Here we're looking for the biaxial strain in the (0001) plane that gives RhTe2 (CdI2 type) a Fermi velocity of 6.373 ×10⁵ m/s, within 0.020 ×10⁵ m/s. The calculations are done with PBE in Elk. The geometries come from an earlier relaxation with PBEsol. Keep in mind that the choices are -2.4, -1.2, 0, +1.2 and +2.4 %. We can't do a run at any other setting.

At 0 %, the result is 6.495 ×10⁵ m/s. The value is above the target, but one run doesn't tell us which way to move. At +1.2 % we get 6.432 ×10⁵ m/s. A linear estimate based on the last two runs says about +2.3 %. The nearest setting we have is +2.4 %, giving 6.382 ×10⁵ m/s. That's within the tolerance of the target, so we can stop here.